The target is a minimum direct gap of 3.91 eV within 0.20 eV. Candidates are 9 crystals that contain nitrogen, calculated successively with HSE06 in Quantum ESPRESSO 7.5. The calculations use structures previously relaxed with rev-vdW-DF2. Each candidate's mean atomic mass is available beforehand:

<table>
<tr><th>candidate</th><th>structure</th><th>mean atomic mass (u)</th></tr>
<tr><td>BN</td><td>wurtzite</td><td>12.41</td></tr>
<tr><td>BN</td><td>P6_3/mmc</td><td>12.41</td></tr>
<tr><td>BN</td><td>zinc blende</td><td>12.41</td></tr>
<tr><td>BN</td><td>Fmm2</td><td>12.41</td></tr>
<tr><td>AlN</td><td>P6_3/mmc</td><td>20.49</td></tr>
<tr><td>AlN</td><td>P-6m2</td><td>20.49</td></tr>
<tr><td>BN</td><td>P-6m2</td><td>12.41</td></tr>
<tr><td>BN</td><td>NiAs type</td><td>12.41</td></tr>
<tr><td>AlBN2</td><td>Amm2</td><td>16.45</td></tr>
</table>

Among crystals that contain nitrogen, a higher mean atomic mass has mostly gone with a smaller minimum direct gap in earlier results, and this guides the search. BN (P-6m2) is tried first, with a minimum direct gap of 5.81 eV. Since the value lies above the target, we turn to AlN (P6_3/mmc), whose mean atomic mass is higher at 20.49 u. It gives 3.77 eV. This is the crystal sought, found after two runs.